## Adjusting biaxial strain in the (001) plane to set the minimum direct gap of ZrHfGe2O8 (I-4)

Objective: find the biaxial strain in the (001) plane at which the minimum direct gap of ZrHfGe2O8 (I-4) reaches 4.08 eV within 0.02 eV. Each run is a PBE calculation in GPAW. Runs are available only at the following settings: -2.25, -1.5, -0.75 and 0 %.

Run 1, at 0 %: 3.96 eV.

The initial run, at the outermost available setting, gave a value that is too low. One side of the range is left. −0.75 % is tried next and yields 4.08 eV.

This is within the tolerance, and the search ends.